Finding the strain along [100] under uniaxial stress at which Sc7AlN8 (C2/m) reaches a target transverse strain

At which strain along [100] under uniaxial stress does the transverse strain of Sc7AlN8 (C2/m) reach 0.375 %, within 0.070 %? Calculations with SevenNet-0 in SevenNet 0.13.0 should answer this. The choice is limited to -2.4, -1.2, +1.2 and +2.4 %. Settings in between can't be run.

Run one is at +1.2 % and yields −0.336 %. So far the result is too low. We know that a crystal that is stretched in one direction usually shrinks across it. That points to −1.2 %, which gives 0.346 %. This meets the target, and we stop.